## A target density among crystals of space group I4/m

Which of 12 crystals of space group I4/m has a density of 15.0 g/cm³, to within 0.2 g/cm³? We calculate the density with PET-OMAD-S in UPET, one candidate at a time.

For each candidate the mean atomic mass is known in advance, as shown in the following table.

| candidate | mean atomic mass (u) |
|---|---|
| Mg5TeSe4 | 56.50 |
| Sr2MgWSe6 | 85.72 |
| HfNb4N5 | 62.01 |
| Zr5Te4 | 107.39 |
| KIr4O8 | 72.00 |
| Mg4ZnO5 | 24.26 |
| Ba2CaWO6 | 59.46 |
| Ta4WC5 | 96.77 |
| Sb4N5 | 61.90 |
| CdPb4Te5 | 157.92 |
| Ni4Mo | 66.14 |
| Sr2MgWO6 | 47.94 |

In earlier results for crystals of space group I4/m, candidates with a higher mean atomic mass have mostly had a higher density, which points the search in a useful direction. We calculate Ni4Mo first and obtain 9.8 g/cm³. The result lies below the target. We therefore move to Ta4WC5, with a higher mean atomic mass of 96.77 u, and obtain 14.9 g/cm³. The result for Ta4WC5, 14.9 g/cm³, lies within the tolerance, so we stop here.